The Debye temperature of crystals of three elements and the search for a target value

The question is which of 12 crystals of three elements has a Debye temperature within 30.00 K of 215.18 K. Calculations with PET-MAD-S 1.6+D3(BJ) in UPET 0.3.1 are made for one candidate after another. For all candidates, the mean atomic mass is known in advance. It is listed in the following table.

```json
[
  {"candidate": "SnSiO4", "structure": "P-42_1m", "mean atomic mass (u)": 35},
  {"candidate": "MgHgS2", "structure": "P-4m2", "mean atomic mass (u)": 72},
  {"candidate": "In3AsP2", "structure": "Cm", "mean atomic mass (u)": 80},
  {"candidate": "Sc2AlN3", "structure": "P-3m1", "mean atomic mass (u)": 26},
  {"candidate": "NaBiS2", "structure": "Cmmm", "mean atomic mass (u)": 74},
  {"candidate": "Ga3InSb4", "structure": "P-43m", "mean atomic mass (u)": 101},
  {"candidate": "B2PN", "structure": "P-4m2", "mean atomic mass (u)": 17},
  {"candidate": "YScN2", "structure": "P4/nmm", "mean atomic mass (u)": 40},
  {"candidate": "Si3Sn3N8", "structure": "P-6", "mean atomic mass (u)": 39},
  {"candidate": "Hf3Ge3N8", "structure": "C2", "mean atomic mass (u)": 62},
  {"candidate": "Al4BSb5", "structure": "Imm2", "mean atomic mass (u)": 73},
  {"candidate": "Y3In5N8", "structure": "Cmm2", "mean atomic mass (u)": 60}
]
```

For crystals of three elements, earlier results link mean atomic mass and Debye temperature. Those with a higher mean atomic mass mostly have a lower Debye temperature. This relation guides the choice.

1. The first candidate, YScN2, gives 720.46 K.
2. Since the result is too high, In3AsP2 is chosen next for its higher mean atomic mass of 80 u. It yields 265.97 K.
3. Since the result lies above the target, a crystal with a higher mean atomic mass is taken next: Ga3InSb4, at 101 u, which gives 228.84 K.

The result meets the target of 215.18 K within the tolerance. This crystal is the one sought, and the search ends after three runs.